# AlN (zinc blende): density against share of Al replaced by Sc

AlN (zinc blende): which share of Al replaced by Sc gives a density of 3.40 g/cm³, to within 0.01 g/cm³? Calculations with WC in SIESTA 5.4.2 should answer this. The available settings are 0, 25, 50, 75 and 100 %. No runs are possible between or beyond them.

At 0 % the result is 3.22 g/cm³. A value below the target at the end of the range leaves only one direction open. The run with 50 % comes next and gives 3.35 g/cm³.

Drawing a straight line through the last two points puts the target near 69 %. The closest setting on offer is 75 %. Result: 3.40 g/cm³. This is close enough to 3.40 g/cm³, so the search ends here, after three runs.